We have 11 crystals that contain tellurium. We want one with an elastic constant C12 of 8.32 GPa, give or take 2.00 GPa. Each candidate is calculated in turn with PBE+D3(BJ) in CP2K.

Earlier calculations give the formation energy of each candidate. The table lists these values.

```
candidate,formation energy (eV/atom)
LiAlTe2 (R3m),-0.64
BiSbTe3 (R3m),-0.19
Bi2TeO2 (I4/mmm),-0.95
Tl2Te5 (I4/m),-0.09
LaInTe3 (P3m1),-0.85
Cd4TeSe2S (P3m1),-0.51
Cd3TeSe2 (P-3m1),-0.41
Zn3TeSe2 (P-3m1),-0.36
CdHgTeS (P-4m2),-0.38
In2Te5 (I4/m),-0.29
Cd2TeSe (R3m),-0.51
```

Earlier results on crystals that contain tellurium help here. Where the formation energy is higher, the elastic constant C12 is mostly lower. The next candidate is chosen on this basis.

1. We calculate CdHgTeS first. Its elastic constant C12 is 30.08 GPa.
2. Too high. The next choice is Tl2Te5, whose formation energy is higher, at -0.09 eV/atom. Its result is 8.70 GPa.

The target was 8.32 GPa. This crystal meets it, so the search stops here.